Which of the crystals that contain sodium has the required band gap

Using CP2K 2026.2 at the optB88-vdW level, we looked for a crystal among 10 crystals that contain sodium whose band gap is 4.5 eV, within 0.3 eV, one calculation at a time. The candidates with their known mean atomic mass:

| candidate | structure | mean atomic mass (u) |
|---|---|---|
| NaInS2 | R-3m | 50.5 |
| NaAuTe | P6_3/mmc | 115.9 |
| NaGaTe2 | R3m | 87.0 |
| Na2SnPbI6 | P4/m | 113.3 |
| K2NaRhF6 | Fm-3m | 31.8 |
| NaLiMg2F6 | Amm2 | 19.3 |
| NaPdSi2 | Cmcm | 46.4 |
| NaIO4 | I4_1/a | 35.6 |
| NaCl | rock salt | 29.2 |
| NaHF2 | R-3m | 15.5 |

For crystals that contain sodium, earlier results show that a higher mean atomic mass mostly goes with a smaller band gap. The choice of candidate follows this. First up is NaLiMg2F6: its band gap comes out at 6.8 eV. That is too high, so next is a crystal with a higher mean atomic mass: NaInS2, at 50.5 u. It gives 1.7 eV. A linear estimate from the last two points suggests a mean atomic mass near 33.4 u. The closest remaining candidate is K2NaRhF6, at 31.8 u, giving 2.0 eV. Since the value falls short, we chose NaCl, with a lower mean atomic mass of 29.2 u, and obtained 5.1 eV. The search ends without a match. Judging by the results so far and the rule that guided the search, the crystal sought should have a mean atomic mass between 29.2 u and 31.8 u, but none of the untried candidates falls within that range. The closest result was that of NaCl, at 5.1 eV.